Which of the crystals that contain tungsten has the wanted maximum zone-centre phonon frequency without LO shift

The target is a maximum zone-centre phonon frequency without LO shift of 243.25 cm⁻¹, with a tolerance of 20.00 cm⁻¹, among 12 crystals that contain tungsten. Each candidate is calculated separately with PBE in VASP.

Here is the volume per atom of each candidate, taken from earlier calculations:

```
candidate	structure	volume per atom (Å³)
HfWO4	Cmmm	12.177
MgCd2WO6	I4/m	11.963
AlW	WC type	15.667
HfWSi2	P-6m2	16.430
TiW	Cmme	16.536
NiPtW2	Pmmm	14.595
NbW3	P2/m	16.530
HfWC	P3m1	14.147
WMoO4	Cmmm	11.238
IrW	P4/mmm	15.176
AlCuWMo	F-43m	14.893
Li2HfWO6	C2	12.602
```

For crystals that contain tungsten, earlier results link a larger volume per atom to a lower maximum zone-centre phonon frequency without LO shift in most cases. This is used to pick the next candidate.

The first candidate is AlW, with a maximum zone-centre phonon frequency without LO shift of 364.69 cm⁻¹. The last result lies above the target. Going to a larger volume per atom, the choice is TiW with 16.536 Å³, giving 207.01 cm⁻¹. The straight line through the two most recent results crosses the target at a volume per atom of about 16.336 Å³. HfWSi2, at 16.430 Å³, is the closest candidate left and gives 391.32 cm⁻¹. The result is above the target, so I moved to a crystal with a larger volume per atom, namely NbW3 at 16.530 Å³. It gives 241.43 cm⁻¹. That result is within the tolerance of the target, so this is the crystal the search was after.